Using MACE-MPA-0 in MACE 0.3.16, calculate the transverse speed of sound of 12 crystals of space group Aem2 one by one until one comes to 1.429 km/s within 0.040 km/s.

The candidates and their volumes per atom, known from earlier runs:

<table>
<tr><th>candidate</th><th>volume per atom (Å³)</th></tr>
<tr><td>Zn2GaAgS4</td><td>21.3</td></tr>
<tr><td>CaCu2GeTe4</td><td>29.6</td></tr>
<tr><td>ZnCu2GeTe4</td><td>28.4</td></tr>
<tr><td>ZnCdSn2Sb4</td><td>34.2</td></tr>
<tr><td>CuInS2</td><td>21.9</td></tr>
<tr><td>AlInAg2Se4</td><td>27.4</td></tr>
<tr><td>CsErSe3S</td><td>28.8</td></tr>
<tr><td>La2TeSO2</td><td>21.5</td></tr>
<tr><td>TiZnCu2Te4</td><td>28.5</td></tr>
<tr><td>In2CdTe2Se2</td><td>34.0</td></tr>
<tr><td>MgSnSeC</td><td>20.7</td></tr>
<tr><td>Mg2ZnHgTe3Se</td><td>32.2</td></tr>
</table>

For crystals of space group Aem2, a larger volume per atom has mostly gone with a lower transverse speed of sound in earlier results. This guides the choice here.

First candidate: MgSnSeC, transverse speed of sound 2.465 km/s.

Too high, so next a crystal with a larger volume per atom: In2CdTe2Se2 (volume per atom 34.0 Å³), which gives 1.558 km/s.

Going to a larger volume per atom because the value is too high: ZnCdSn2Sb4, volume per atom 34.2 Å³, result 1.437 km/s.

This is the crystal sought (target 1.429 km/s). Search stopped after three runs.